At which biaxial strain in the (010) plane does AlAgO2 (Pna2_1) reach a strain normal to the plane of 2.79 %, within 0.30 %? We answer this with PBEsol calculations in VASP 6.6.1. We can run at -2.4, -1.2, +1.2 and +2.4 % only.

A first run at +2.4 % returns −2.67 %. So far the result is too low. Given that a crystal that is stretched in a plane usually gets thinner across it, −1.2 % is the natural next step, and it gives 1.38 %. A straight line through the last two runs reaches the target at about −2.5 %. The nearest available setting is −2.4 %, which gives 2.81 %. The target of 2.79 % is thus met within the tolerance after three runs.